Which strain along [001] under uniaxial stress gives BAs (zinc blende) a mean nearest-neighbour distance of 2.042 Å? A result within 0.001 Å counts as a hit. Runs are made with GFN1-xTB in tblite 0.8.0. The calculations can be done only at 0, +0.8, +1.6 and +2.4 %.

We begin with 0 %. This gives 2.039 Å. The last result was too low. The next step follows from the fact that stretching a crystal usually moves its atoms apart. We therefore try +1.6 %. The run gives 2.045 Å. A straight line through the last two runs reaches the target at about +0.80 %. The nearest available setting is +0.8 %. It gives 2.042 Å. The result agrees with 2.042 Å within the tolerance. The search ends after three runs.

The next table collects the runs described so far. They are listed in the order they were made.

| strain (%) | mean nearest-neighbour distance (Å) |
|---|---|
| 0 | 2.039 |
| 1.6 | 2.045 |
| 0.8 | 2.042 |